### The biaxial strain in the (0001) plane at which ZrTiPb2O6 (R3m) reaches a chosen strain normal to the plane

Problem: find the biaxial strain in the (0001) plane for which the strain normal to the plane of ZrTiPb2O6 (R3m) is 1.4 %, within 0.2 %. Method: calculations with CHGNet 0.3.0, carried out in the chgnet package. We are restricted to runs at -1.6, -0.8, +0.8 and +1.6 %.

Starting at -0.8 %, we obtain 0.7 %.

It is known that a crystal that is stretched in a plane usually gets thinner across it. Since the value so far is too low, this points the search toward -1.6 %, and that setting gives 1.5 %. No more runs are needed, since this result is within the tolerance of the target.